Finding the strain along [010] under uniaxial stress that gives GeSnTeS (Cm) a chosen volume per atom

We want the volume per atom of GeSnTeS (Cm) to come to 26.942 Å³, within 0.010 Å³, and ask which strain along [010] under uniaxial stress achieves this. The answer comes from PBE calculations in Quantum ESPRESSO. We can carry out runs at -3, -2, -1 and 0 % and at no other settings.

The search opens with a run at 0 %, which gives 27.208 Å³. So far the value is too high. Physics gives a clear hint here: stretching a crystal usually gives it more volume. Following that hint, we move to -2 % and obtain 27.020 Å³. A linear estimate from the last two runs puts the target near -2.8 %. The nearest setting we can use is -3 %, and it gives 26.937 Å³. This meets the tolerance, and no further runs are needed.